Searching crystals that contain iodine for a chosen mean nearest-neighbour distance

This example searches 14 crystals that contain iodine for a mean nearest-neighbour distance of 2.181 Å, within 0.050 Å. Using UPET 0.3.1 with PET-OMat-S, we calculate the candidates one by one. We start from the mean atomic mass, which is known for all candidates. It is listed here:

```
candidate	structure	mean atomic mass (u)
AgI	zinc blende	117.39
Cs2MnPtI6	P-3m1	127.72
KBaI3	P4/mbm	111.43
Hf2Ge2PI	P4mm	110.02
MgI2	P6_3/mmc	92.70
CsRbI8	Pc	123.36
CsMnI3	P6_3/mmc	113.71
Cs2LuAuI6	P4/mmm	139.92
Cd2AsI	P-6m2	106.66
CsI	CsCl type	129.91
NbAsI	Cm	98.24
CsMgI3	P6_3/mmc	107.58
K2Cd2I3Cl3	P-4m2	79.01
KIO4	I4_1/a	38.33
```

For crystals that contain iodine, a higher mean atomic mass has mostly gone together with a larger mean nearest-neighbour distance in earlier results. We use this to decide which candidate to try.

For the first candidate, CsRbI8, the mean nearest-neighbour distance is 3.106 Å. This is above the target. A lower mean atomic mass should help. K2Cd2I3Cl3 has a mean atomic mass of 79.01 u, and its result is 2.942 Å. This is too high, so a crystal with a lower mean atomic mass comes next: KIO4, with 38.33 u. It gives 1.979 Å. After three runs, it is worth taking stock. The rule behind the search, together with the values computed so far, places the wanted mean atomic mass between 38.33 u and 79.01 u. None of the candidates left to try has a value in that interval, so the search stops at this point. Of the crystals computed, KIO4 came closest, at 1.979 Å.